For Ga3InO6 (R3), I'm looking for the strain along [0001] under uniaxial stress that gives a volume per atom of 10.410 Å³ ± 0.008 Å³, using PBEsol in Quantum ESPRESSO 7.5. The settings we could run are -1.5, -0.75, 0, +0.75 and +1.5 %. Nothing in between was computed.

Starting at 0 % gives 10.395 Å³. Stretching a crystal usually gives it more volume. Given that the value is too low, +1.5 % is the sensible next setting, and it gives 10.477 Å³. The target lies between the results at 0 % and +1.5 %, so next is +0.75 %, between them. It gives 10.436 Å³. This search ends without a match. The target, 10.410 Å³, falls between the results for the neighbouring settings 0 % and +0.75 %, and neither is close enough. 0 % comes nearest, with 10.395 Å³. A linear estimate puts the target at roughly +0.27 %.

The table below lists every run so far, oldest first.

\begin{tabular}{lr}
\hline
strain (\%) & volume per atom (Å³) \\
\hline
0 & 10.395 \\
1.5 & 10.477 \\
0.75 & 10.436 \\
\hline
\end{tabular}